The question is which of 9 films with (11-20) faces reaches an ionisation energy of 5.0 eV, give or take 0.1 eV. Each candidate gets its own r2SCAN+D3(BJ) calculation in the unnamed code.

From earlier calculations we already know the band gap for every candidate. The table lists them.

```
candidate        crystal structure   film  band gap (eV)
RbSrCO3F(11-20)              P-6m2  7.9 Å          4.198
BaAgBi(11-20)             P6_3/mmc  9.8 Å          0.558
KYS2(11-20)                   R-3m  6.1 Å          2.159
Zn2SeS(11-20)                 P3m1  7.8 Å          2.975
LiSbO3(11-20)                  R-3  5.2 Å          2.608
ScAlO3(11-20)                  R3c  5.1 Å          4.166
MgZn2N2(11-20)               P-3m1  8.3 Å          0.423
NaAuSe(11-20)             P6_3/mmc  6.6 Å          1.522
Al3GaO6(11-20)                 R-3  9.8 Å          4.281
```

For films with (11-20) faces, a larger band gap has mostly gone with a higher ionisation energy in earlier results, so that's a useful guide here.

Our first calculation is for Zn2SeS(11-20), and it gives 6.3 eV. Since the result is above the target, we pick NaAuSe(11-20) with its smaller band gap of 1.522 eV. That gives 5.3 eV. The value being too high, the search turns to BaAgBi(11-20), which has a smaller band gap (0.558 eV). Its calculated value is 3.6 eV. So here's where we ended up after three runs. Going by the results and the rule we searched with, the crystal we want should have a band gap between 0.558 eV and 1.522 eV. None of the candidates we haven't tried falls in that window, though. The closest we got was NaAuSe(11-20), at 5.3 eV.